## The thickness of a film with (110) faces required for a given mean nearest-neighbour distance of AlPt (CsCl type)

The aim is to establish the thickness of a film with (110) faces for which the mean nearest-neighbour distance of AlPt (CsCl type) lies within 0.003 Å of 2.624 Å. To this end, runs at several settings were made with SevenNet-l3i5 in SevenNet. Calculations can be performed only at the following settings: 4.3, 8.7, 13 and 17.3 Å.

The search begins at 8.7 Å, where the value obtained is 2.603 Å. The result lies below the target. To establish which way to move, a second run is made at 13 Å, yielding 2.608 Å. The direction was right, the distance too small. A run at 17.3 Å, beyond the last setting, gives 2.624 Å. At 17.3 Å the result, 2.624 Å, is within the required tolerance. The search is complete after three runs.